The question is which of 14 crystals of space group Pnnm has a formation energy of -0.328 eV/atom, within 0.080 eV/atom. The formation energy is calculated with PBE+U in VASP 6.6.1, one candidate at a time. Based on earlier calculations, the candidates have the following volume per atom:

| candidate | volume per atom (Å³) |
|---|---|
| Gd3Pt8Sn3 | 20.2 |
| Gd3In2As4 | 27.2 |
| Sr2GdAu2 | 30.4 |
| Mn3O4F2 | 11.1 |
| MgNi2B2O6 | 9.4 |
| CaGd2Au7Si4 | 19.4 |
| Sr2GdAu8Sn3 | 23.6 |
| GdEr2Al2 | 25.7 |
| Fe2Co3O6 | 11.8 |
| Mn3B2O6 | 10.8 |
| K3YMn2O6 | 19.5 |
| Na4FeB2O6 | 12.6 |
| EuRe4Ge2 | 17.9 |
| Eu3Ag8Sn3 | 24.1 |

Going by earlier results for crystals of space group Pnnm, those with a larger volume per atom mostly have a higher formation energy. This guides which one to try.

First up is Gd3Pt8Sn3, which gives -0.817 eV/atom.

Since the result is below the target, I picked Eu3Ag8Sn3, with a larger volume per atom of 24.1 Å³, and got -0.316 eV/atom.

Close enough: this is the crystal that was wanted.